# Determination of the share of As replaced by Sb at which Ta5As4 (I4/m) attains a target lattice parameter c

The question addressed was at which share of As replaced by Sb the lattice parameter c of Ta5As4 (I4/m) attains 3.424 Å, within 0.007 Å. It was answered by PET-OMAD-S calculations performed with UPET. The accessible settings are restricted to 0, 25, 50, 75 and 100 %, and no runs are possible at any other value.

The search was started at 50 %. The result was 3.453 Å. With the value above the target and only one run available, a second point was required. At 75 %, 3.493 Å was obtained.

Drawing a straight line through the last two points yields about 32 % for the target. The next run was therefore performed at 25 %, giving 3.426 Å. The tolerance is met, and the search is concluded with three runs in total.